**Adjustment of pressure to reach a chosen mean nearest-neighbour distance for ZnF2 (rutile)**

At which pressure the mean nearest-neighbour distance of ZnF2 (rutile) reaches 1.991 Å, within 0.005 Å, is determined below by a series of PBEsol calculations in GPAW. The available runs are restricted to the settings 0, 4, 8 and 16 GPa.

The first run, at 0 GPa, gives 2.027 Å. It is known that pressure usually brings the atoms closer together. With the present value too high, the appropriate next setting is 4 GPa, and it gives 1.994 Å. This meets the target within the tolerance, and the search is concluded.